At which pressure does the change in volume per atom of AlCuO2 (R-3m) reach −3.956 %, within 0.300 %? Calculations with PET-OMat-S+D3(BJ) in UPET 0.3.1 answer this. For this question the available settings are 4, 8, 12 and 16 GPa. No other values can be computed.

Starting at 16 GPa, the calculation gives −7.866 %. A result below the target from the first run, made at an extreme setting, leaves only one side of the range to explore. The search therefore moves to 8 GPa, where the value is −4.148 %. This meets the target of −3.956 % within the tolerance, and no further runs are needed.